Biaxial strain in the (0001) plane required for a target mean nearest-neighbour distance in Nb2SiN3 (P-3m1)

At which biaxial strain in the (0001) plane does the mean nearest-neighbour distance of Nb2SiN3 (P-3m1) come to 2.0396 Å, within 0.0020 Å? Calculations with PBE in Quantum ESPRESSO 7.5 answer this. Runs are possible at -3.6, -2.4, -1.2 and 0 % and at no other setting.

We start at −2.4 %, which gives 2.0515 Å.

So far the result is too high. It is known that stretching a crystal usually moves its atoms apart, and this points to −3.6 % as the next setting. That run gives 2.0404 Å. The value falls within the tolerance of the target, which completes the search in two runs.